We search 11 crystals that contain cadmium for a crystal with a mean nearest-neighbour distance of 1.977 Å, accepting deviations up to 0.020 Å. Each candidate is calculated separately with PET-MAD-S 1.6 in UPET. The candidates are listed below together with their mean atomic mass, which is known beforehand.

| candidate | structure | mean atomic mass (u) |
|---|---|---|
| ZnCd2HgSe4 | Cm | 101 |
| CdAu | CsCl type | 155 |
| ZnCd3Se4 | Cm | 90 |
| ZrCd3 | Cu3Au type | 107 |
| RbYCdN2 | P222 | 63 |
| CdPd2 | cubic Laves | 108 |
| K2ZnCdP2 | P-6m2 | 53 |
| Cd10Te8SeS | Pm | 113 |
| Zn4CdSeS4 | Cm | 58 |
| ZnCd3Te4 | Cm | 114 |
| Mg2ZnCdO4 | P3m1 | 36 |

The choice of candidate follows a trend seen in earlier results for crystals that contain cadmium: where the mean atomic mass is higher, the mean nearest-neighbour distance is mostly larger as well.

As the first candidate we take ZnCd2HgSe4. Its mean nearest-neighbour distance comes out at 2.558 Å. To bring the value down toward the target, a crystal with a lower mean atomic mass is chosen next: Mg2ZnCdO4, at 36 u, which gives 1.991 Å. This crystal thus meets the target within the tolerance, which concludes the search after two runs.